My aim was to find the biaxial strain in the (010) plane for which the density of ScAlIn2O6 (Cm) comes to 5.938 g/cm³ with an accuracy of 0.020 g/cm³. I did this with LDA in the unnamed plane-wave code. My calculations are limited to the settings -2, -1, 0, +1 and +2 %.

The first calculation was at +1 %, and the result was 5.713 g/cm³. The value so far was too low. Since stretching a crystal usually lowers its density, I moved to −1 %, which gave 5.863 g/cm³.

A linear estimate from the last two runs put the target at about −2.0 %. I could not use that value exactly, so I ran −2 % instead and obtained 5.937 g/cm³. The result is within the tolerance, which ended the search after three runs.